**A search for a set elastic constant C33 across crystals that contain tellurium**

Goal: pick, from 13 crystals that contain tellurium, a crystal with an elastic constant C33 of 99.64 GPa within 2.00 GPa. The elastic constant C33 comes from Stillinger-Weber runs in LAMMPS 22 Jul 2025, one candidate at a time. The table below lists the volume per atom of each candidate from earlier calculations.

| candidate | structure | volume per atom (Å³) |
|---|---|---|
| Hg5Te2Se3 | R3m | 30.283 |
| Cd4TeS3 | P-4m2 | 26.890 |
| Zn5HgTe3S3 | P3m1 | 25.014 |
| Cd5Te4Se | R3m | 32.665 |
| Zn6TeSe5 | R3 | 23.813 |
| Hg2TeSe | P-4m2 | 30.841 |
| CdHg4Te4Se | I-4 | 32.577 |
| Hg3Te2Se | P3m1 | 31.771 |
| Zn3TeSe2 | I-4m2 | 24.728 |
| Zn6Te2Se3S | P3m1 | 24.313 |
| Zn5Cd2Te7 | R3m | 29.881 |
| Zn3Cd2TeS4 | R3m | 23.326 |
| Zn5Te4Se | I-4m2 | 27.219 |

Earlier results for crystals that contain tellurium show that a larger volume per atom mostly goes with a lower elastic constant C33. This guides the choice of the next candidate.

1. The first calculation, for Hg5Te2Se3, returns an elastic constant C33 of 74.36 GPa.
2. To raise the value, we pick a crystal with a smaller volume per atom, Cd4TeS3 at 26.890 Å³. It gives 92.88 GPa.
3. A straight line through the last two results puts the target at a volume per atom of about 25.652 Å³. The closest remaining candidate is Zn5HgTe3S3, at 25.014 Å³, and it gives 115.23 GPa.

After three runs, the search stops with no hit. The rule that guides it points to a volume per atom from 25.014 Å³ to 26.890 Å³, and the remaining candidates all lie outside that window. Cd4TeS3 comes closest, with 92.88 GPa.